I looked for a crystal among 8 crystals that contain carbon whose density of states at the Fermi level is 0.07 states/eV per atom to within 0.01 states/eV per atom, computing one at a time with rev-vdW-DF2 in VASP. The mean atomic mass is already known for each candidate:

| candidate | structure | mean atomic mass (u) |
|---|---|---|
| NbV3C4 | Pm-3m | 36.7 |
| VPbCO | P3m1 | 71.5 |
| GeSn2C | P-4m2 | 80.5 |
| Zr3NbC4 | Pm-3m | 51.8 |
| Ta3NbC4 | Pm-3m | 85.5 |
| SnPbCS | P3m1 | 92.5 |
| SiGeSn3C3 | P3m1 | 61.6 |
| Hf3NbC4 | Pm-3m | 84.6 |

For crystals that contain carbon, previous calculations show mean atomic mass and density of states at the Fermi level mostly moving in opposite directions: a higher mean atomic mass, a lower density of states at the Fermi level. The choice follows from that. I started with Ta3NbC4. Its density of states at the Fermi level comes out as 0.35 states/eV per atom. Since the value is too high, the next candidate is SnPbCS, whose mean atomic mass is higher (92.5 u). Result: 0.07 states/eV per atom. That is the one, so no further candidates need to be checked.